This search asks which of 15 crystals that contain silicon has a mean nearest-neighbour distance of 1.880 Å, within 0.040 Å. We calculate the mean nearest-neighbour distance with MACE-MPA-0 in MACE 0.3.16, one candidate at a time. We already know the mean atomic mass of every candidate, as the following table shows.

```
candidate      structure  mean atomic mass (u)
SiGe7               Amm2                 67.06
NiSi         zinc blende                 43.39
Si3Ge               Pmma                 39.22
TiMoSi      half-Heusler                 57.30
CdSiCO              P3m1                 42.13
VPd4Si              Pmmn                 84.12
MgCdSi2As4           I-4                 61.57
SiSn                Imm2                 73.40
HfNbSiGeO8         I-4m2                 41.68
SnSiO4             F-43m                 35.13
Si3GeO8               P3                 23.74
Ti4Co7Si6          Im-3m                 45.44
Si4Ge               C2/m                 36.99
ZrNbSi2O8          P-4m2                 30.69
SiC7               P-43m                 14.02
```

The search draws on a trend from earlier results: crystals that contain silicon with a higher mean atomic mass mostly have a larger mean nearest-neighbour distance. We start with TiMoSi, whose mean nearest-neighbour distance comes out as 2.561 Å. The result exceeds the target. We pick Si3GeO8, with a lower mean atomic mass of 23.74 u, and obtain 1.633 Å. From a straight line through the last two points, the target lies at a mean atomic mass near 32.67 u. The nearest remaining crystal, ZrNbSi2O8 at 30.69 u, returns 1.876 Å. This crystal reaches the target of 1.880 Å within the tolerance, and the search stops.